Here the search runs over 12 crystals that contain cobalt. The aim is a longitudinal speed of sound of 3.5 km/s, within 0.1 km/s, and each candidate is calculated separately with MACE-MPA-0 in MACE 0.3.16.

For each candidate, the mean nearest-neighbour distance is already known from previous calculations, and the table below gathers them.

| candidate | mean nearest-neighbour distance (Å) |
|---|---|
| FeCo3B4 (Cm) | 1.9758 |
| CoCu2Ag (Cmmm) | 2.6531 |
| Fe5CoNiPt (P4/mmm) | 2.5338 |
| CoNiSn8 (C222) | 2.7014 |
| Co3NiRh (Imm2) | 2.4545 |
| TiAlCo4 (F-43m) | 2.4730 |
| CoNiIrSi6 (I4mm) | 2.3541 |
| Co6Pd (C2/m) | 2.4742 |
| MnCo3Ni3Pt (P-4m2) | 2.5257 |
| Co2NiIrSi8 (C2/m) | 2.3270 |
| Ti3Co2NiSi3 (Amm2) | 2.4160 |
| Al3CoAg (P3m1) | 2.4815 |

Within crystals that contain cobalt, earlier results show a larger mean nearest-neighbour distance mostly paired with a lower longitudinal speed of sound, and this is what guides the choice here.

The first candidate is CoCu2Ag, whose longitudinal speed of sound comes out as 4.6 km/s.

This is too high, so the next candidate should have a larger mean nearest-neighbour distance: CoNiSn8, with a mean nearest-neighbour distance of 2.7014 Å. It gives 3.5 km/s.

This crystal satisfies the search, which ends here after two runs.